At which biaxial strain in the (110) plane does the strain normal to the plane of Ca2AuAs (Heusler) reach 2.182 %, within 0.200 %? Calculations with PBEsol in VASP 6.6.1 answer this. Only the values -3, -1.5, +1.5 and +3 % can be sampled in the calculations.

The search begins at +3 %, which gives -2.093 %. The value so far is too low. We know that a crystal that is stretched in a plane usually gets thinner across it. The next run therefore used +1.5 %. It gave -1.044 %. The last two runs, joined by a straight line, point to about -3.1 %. At -3 %, the nearest available setting, the result is 2.095 %. The value is within the tolerance. No further runs are needed. The search took three runs.